Density of SiGe2C (P-4m2) as a function of biaxial strain in the (001) plane

For SiGe2C (P-4m2), the biaxial strain in the (001) plane is sought at which the density equals 4.583 g/cm³, with a tolerance of 0.020 g/cm³. The values are obtained from calculations with r2SCAN+rVV10 in VASP 6.6.1. Calculations can be performed only at the following settings: -3, -1.5, 0, +1.5 and +3 %.

At 0 %, the first run produces a value of 4.687 g/cm³. The result so far is too high. The relation that stretching a crystal usually lowers its density determines the side on which the search continues, and the calculation at +1.5 % yields 4.596 g/cm³. This value lies within the tolerance, and the search concludes.